**Search for a target minimum direct gap among films with (010) faces**

The question is which of 13 films with (010) faces has a minimum direct gap of 1.488 eV, within 0.100 eV. The minimum direct gap is calculated with HSE06 in the unnamed plane-wave code, one candidate at a time. The mean nearest-neighbour distance of each candidate is known from earlier calculations and is listed in the following table.

| candidate | crystal structure | film | mean nearest-neighbour distance (Å) |
|---|---|---|---|
| Ag2SiTe3(010) | Cmc2_1 | 7.6 Å | 2.5558 |
| Ga2O3(010) | Pbcn | 5.0 Å | 1.8689 |
| SrCa4O5(010) | C2/m | 6.8 Å | 2.2404 |
| Cd4HgTe4Se(010) | Imm2 | 11.4 Å | 2.7430 |
| Zn4CdTeSe4(010) | Imm2 | 4.1 Å | 2.4293 |
| Ag2GeTeS2(010) | Imm2 | 11.9 Å | 2.3703 |
| Ag2SiSe3(010) | Cmc2_1 | 10.8 Å | 2.3612 |
| Sr2MgSb2(010) | Cmc2_1 | 8.8 Å | 3.0108 |
| SrN6(010) | Fddd | 5.7 Å | 1.3676 |
| SrAgBiSe3(010) | P2_1/m | 6.3 Å | 2.7116 |
| Sr2ZnBiP(010) | P2_1/m | 4.5 Å | 2.5605 |
| CdGeN2(010) | Pna2_1 | 13.7 Å | 1.9246 |
| TaGaO4(010) | P2/c | 16.7 Å | 1.9032 |

Earlier results for films with (010) faces show that those with a larger mean nearest-neighbour distance mostly have a smaller minimum direct gap, and this trend guided the choice. The first candidate is SrN6(010), whose minimum direct gap comes out as 5.325 eV. Too high a value calls for a larger mean nearest-neighbour distance, so SrAgBiSe3(010), with 2.7116 Å, follows and gives 1.639 eV. The straight line connecting the two most recent results reaches the target at a mean nearest-neighbour distance of about 2.7667 Å, so Cd4HgTe4Se(010), with 2.7430 Å, is calculated next. It gives 1.523 eV. This crystal is therefore the one that was sought, and the search ended there.